The task was to determine at which biaxial strain in the (001) plane SnO2 (I4_1/amd) has a band gap of 3.15 eV to within 0.01 eV. I answered it with HSE06@PBE runs in GPAW 26.7.0. The geometries come from a prior relaxation with PBEsol. The available settings are limited to -1.2, 0, +1.2 and +2.4 %, and I have no runs at any other value.

Starting point: 0 %, result 3.25 eV.

The value is above the target. To find the direction, I tried -1.2 %, which gave 3.34 eV.

A straight line through the last two runs reaches the target at about +1.3 %. The nearest available setting is +1.2 %, which gave 3.15 eV.

The result lies within the tolerance of the target, so no further runs are needed.

I summarize the runs in the table that follows, keeping the order in which they were run.

| strain (%) | band gap (eV) |
|---|---|
| 0 | 3.25 |
| -1.2 | 3.34 |
| 1.2 | 3.15 |